Strain normal to the plane of CdTe (zinc blende) as a function of biaxial strain in the (110) plane

At which biaxial strain in the (110) plane does CdTe (zinc blende) attain a strain normal to the plane of -0.9 %, within a tolerance of 0.1 %? Calculations with TPSS in VASP 6.6.1 are used to answer this. The set of admissible settings is restricted to -1, -0.5, +0.5 and +1 %.

At -0.5 %, the starting point, the calculation returns 0.4 %. With the value too high, the relation that a crystal that is stretched in a plane usually gets thinner across it determines the side on which to continue. The run at +0.5 % returns -0.4 %. A straight line through the last two runs reaches the target at about +1.12 %. The nearest available setting is +1 %, which gives -0.9 %. This value agrees with the target of -0.9 % within the tolerance, so no further run is required.